**A crystal with the wanted volume per atom among crystals that contain gallium**

Using vdW-DF-cx in SIESTA, we calculate the volume per atom of 14 crystals that contain gallium one by one until one reaches 30.146 Å³ within 0.800 Å³.

Known mean atomic masses of the candidates:

| candidate | structure | mean atomic mass (u) |
|---|---|---|
| GaInBiCl | P6_3mc | 107.24 |
| GaInSe2 | P6_3mc | 85.62 |
| AlGa2SbAs2 | Cm | 73.01 |
| NaGaTe2 | I4/mcm | 86.98 |
| GaAg | CsCl type | 88.80 |
| GaCuSe2 | R-3m | 72.80 |
| GaInO2 | Cmmm | 54.14 |
| AlGaIn2O6 | Cm | 42.23 |
| AlGa3B2N6 | Amm2 | 28.48 |
| GaIn3O6 | R3 | 51.02 |
| GaAlSb2 | R3m | 85.06 |
| GaInCu2O4 | P-3m1 | 46.95 |
| Ga2In2Sb3As | Cm | 101.16 |
| LiGaTe2 | I4/mcm | 82.97 |

The choice is guided by earlier results for crystals that contain gallium: there, a higher mean atomic mass mostly means a larger volume per atom.

The first candidate is GaInO2, with a volume per atom of 18.082 Å³. The result is below the target, so the next candidate has a higher mean atomic mass. NaGaTe2, at 86.98 u, gives 28.271 Å³. A linear estimate from the last two results places the target near a mean atomic mass of 93.02 u. The closest remaining candidate is GaAg, at 88.80 u, which gives 17.483 Å³. GaAg breaks the rule of thumb, moving the result away from the target. So mean atomic mass is not all that counts, and the search goes on. Since the value is too low, we pick GaInBiCl, whose mean atomic mass is higher at 107.24 u. The result is 32.373 Å³. A straight line through the last two results puts the target at a mean atomic mass of about 104.48 u. Of the remaining candidates, Ga2In2Sb3As comes nearest (101.16 u) and gives 30.920 Å³. With the target, 30.146 Å³, met, this is the crystal sought. The search ends after five runs.